## Which of the crystals that contain ruthenium has the wanted longitudinal speed of sound

We are looking for a crystal among 13 crystals that contain ruthenium whose longitudinal speed of sound is 6.050 km/s, give or take 0.070 km/s. Each candidate is calculated separately with PET-MAD-S 1.6 in UPET. For each candidate, the mean nearest-neighbour distance is known from previous calculations:

```
candidate	structure	mean nearest-neighbour distance (Å)
Al7Ru	Cmmm	2.71
PtRu7	Fmm2	2.65
ZrRu	CsCl type	2.83
TaNbRuC	P-6m2	2.33
TiAl5Ru6	Cmmm	2.59
AlCuRu2	Heusler	2.56
ScAl2Ru3	P-3m1	2.62
RuSi	CsCl type	2.52
TaNbRu6	P4/mmm	2.74
AuRu	WC type	2.79
TiAlRhRu	P4mm	2.61
Al6Cu2Ru	P-3m1	2.50
TiRu2Mo	P4/mmm	2.64
```

For crystals that contain ruthenium, earlier results suggest that the mean nearest-neighbour distance and the longitudinal speed of sound move in opposite directions: a larger mean nearest-neighbour distance mostly means a lower longitudinal speed of sound. The choice of candidate follows this rule. For TiAlRhRu, the first crystal we try, the result is 6.222 km/s. To bring the result down, we choose PtRu7, whose mean nearest-neighbour distance of 2.65 Å is larger. Its result is 5.765 km/s. The last two results give a linear estimate of about 2.63 Å for the mean nearest-neighbour distance. Of the crystals still left, ScAl2Ru3 is closest at 2.62 Å. Its result is 6.097 km/s. That matches the target within the tolerance, and the search ends with this crystal.